**Screening of point defects in crystals that contain sulfur for a target change in volume per atom**

Among 11 point defects in crystals that contain sulfur, a crystal with a change in volume per atom of -1.675 %, within 0.200 %, is sought. Candidates are calculated one after the other with rVV10 in the unnamed code. The distance to the site's neighbours of each candidate, as known from earlier calculations, is listed in the following table.

| candidate | crystal structure | defect | mean distance to neighbours (Å) |
|---|---|---|---|
| WMoTe2S2 | Cm | Sb-doped, cell of 36 atoms | 2.847 |
| PdS2 | Pbca | Br-doped, cell of 24 atoms | 2.663 |
| Mo2Te3S | Cm | 16.7% P | 2.440 |
| NbWS4 | P-6m2 | Bi-doped, cell of 24 atoms | 2.701 |
| Sb2AsS2 | C2/m | C-doped, cell of 30 atoms | 2.106 |
| VPt3S8 | P-3m1 | Rh-doped, cell of 36 atoms | 2.397 |
| HfWTe2S2 | P3m1 | Sb-doped, cell of 24 atoms | 2.836 |
| Ta2W2Te3Se2S3 | P3m1 | 25% Bi | 3.142 |
| Zr2Hf3SeS9 | Cm | I-doped, cell of 30 atoms | 2.997 |
| ZrWTe2S2 | P-6m2 | Sb-doped, cell of 24 atoms | 2.815 |
| GaS | P6_3/mmc | Sn-doped, cell of 32 atoms | 2.627 |

Earlier results for point defects in crystals that contain sulfur show that those with a larger distance to the site's neighbours mostly have a larger change in volume per atom. This trend is used to guide the choice of candidates.

A first calculation was made for Sb-doped ZrWTe2S2, giving -0.564 %. The last result lies above the target, which points to a crystal with a smaller distance to the site's neighbours. Bi-doped NbWS4, at 2.701 Å, produces 4.294 %. The result for Bi-doped NbWS4 moved away from the target, against the rule of thumb, so the distance to the site's neighbours is evidently not all that counts. The search was continued. Since the result was too high, C-doped Sb2AsS2 was chosen next for its smaller distance to the site's neighbours of 2.106 Å. A value of -1.773 % was obtained. The target of -1.675 % is met by this crystal, so the search is ended here.